The question here is which pressure brings the density of BP (zinc blende) to 3.05 g/cm³ within 0.02 g/cm³. It is answered with PBE+rVV10L calculations in VASP. At settings other than 0, 5, 10 and 20 GPa, no runs could be done.

The search begins at 0 GPa, and the result there is 2.97 g/cm³. Up to this point the value was too low. It is known that pressure raises the density, so the search moved to 5 GPa and obtained 3.05 g/cm³. The run at 5 GPa gives 3.05 g/cm³, which meets the target of 3.05 g/cm³. In total, two runs were needed.